## Determination of the biaxial strain in the (001) plane that yields a prescribed strain normal to the plane in Li5PS4Cl2 (Amm2)

The biaxial strain in the (001) plane at which the strain normal to the plane of Li5PS4Cl2 (Amm2) reaches 0.311 %, within 0.070 %, is sought here by calculations with r2SCAN in GPAW 26.7.0. The settings considered here are restricted to -1, -0.5, +0.5 and +1 %.

Starting at +1 %, the calculation gives −0.709 %.

It is known that a crystal that is stretched in a plane usually gets thinner across it. With the current value too low, the calculation was therefore repeated at −0.5 %, which yielded 0.355 %.

The target is thus reached within the tolerance, and the search was completed after two runs.